Selecting from crystals of three elements on the basis of longitudinal speed of sound

To find which of 11 crystals of three elements reaches a longitudinal speed of sound of 3.8 km/s within 0.1 km/s, calculations with PET-MAD-S 1.6 in UPET 0.3.1 are made candidate by candidate.

Listed below is the volume per atom of each candidate, taken from earlier calculations.

\begin{tabular}{lr}
\hline
candidate & volume per atom (Å³) \\
\hline
BaAlGa (P-6m2) & 29.7 \\
Zr3Hf2N5 (R-3m) & 12.0 \\
OsSbP (Pmn2\_1) & 18.3 \\
Ga2InSb3 (P3m1) & 30.9 \\
CsPbI3 (cubic perovskite) & 51.1 \\
Zr5SiN8 (R-3m) & 12.7 \\
In5BN6 (P31m) & 13.4 \\
Ga2CS (P3m1) & 16.0 \\
KTiS2 (P-3m1) & 20.5 \\
Ta3Al2C5 (C2/m) & 10.5 \\
MgPbS2 (P4/mmm) & 22.9 \\
\hline
\end{tabular}

Earlier results for crystals of three elements show that those with a larger volume per atom mostly have a lower longitudinal speed of sound, which guides the choice among these candidates.

For BaAlGa, the first candidate, the result is 4.1 km/s.

With the result above the target, Ga2InSb3 is chosen for its larger volume per atom of 30.9 Å³. It gives 3.8 km/s.

The crystal thus meets the target within the tolerance, and the search ended.